Which of 12 point defects in crystals that contain aluminium reaches a substitution energy of 1.45 eV, within 0.30 eV? To answer this, the substitution energy is computed with PET-OMat-S in UPET 0.3.1 for one candidate at a time. As a starting point, the workflow draws on earlier calculations of the change in volume per atom, listed here for every candidate.

| candidate | crystal structure | defect | change in volume (%) |
|---|---|---|---|
| MgZnAl4O8 | Cm | In-doped, cell of 28 atoms | 3.5 |
| Al3CoCu | P3m1 | Ni-doped, cell of 30 atoms | -0.6 |
| Al3As2P | Cm | Cd-doped, cell of 36 atoms | 1.3 |
| ScAl3In2N6 | P3m1 | Zn-doped, cell of 36 atoms | -1.4 |
| MnAl12 | Im-3 | Re-doped, cell of 52 atoms | 0.6 |
| SrAl4 | I4/mmm | Na-doped, cell of 25 atoms | -0.7 |
| Al2GaN3 | P3m1 | Si-doped, cell of 24 atoms | -2.4 |
| Mg4AlSb | R-3m | Ag-doped, cell of 24 atoms | -0.8 |
| BaMg2Al2 | Cm | Ga-doped, cell of 30 atoms | -0.3 |
| Be2Al3GaO8 | Pm | Cd-doped, cell of 42 atoms | 3.3 |
| AlGaO3 | R3c | Hg-doped, cell of 40 atoms | 2.8 |
| NbAlWC | P-6m2 | B-doped, cell of 32 atoms | 0.4 |

Earlier results for point defects in crystals that contain aluminium indicate that a larger change in volume per atom mostly goes with a higher substitution energy, and the workflow uses this to choose among the candidates.

The search starts with Hg-doped AlGaO3, and the calculation gives 5.72 eV.

This is too high, so the next candidate should have a smaller change in volume per atom. The choice is Ga-doped BaMg2Al2, whose change in volume per atom is -0.3 %, and it gives -0.43 eV.

A straight line through the last two results puts the target at a change in volume per atom of about 0.6 %. Of the remaining candidates, Re-doped MnAl12 comes closest with 0.6 %, and it gives -0.41 eV.

This is too low, so the next candidate should have a larger change in volume per atom. The choice is Cd-doped Al3As2P, whose change in volume per atom is 1.3 %, and it gives 1.28 eV.

With this value the crystal meets the requirement, and no further candidates need to be calculated.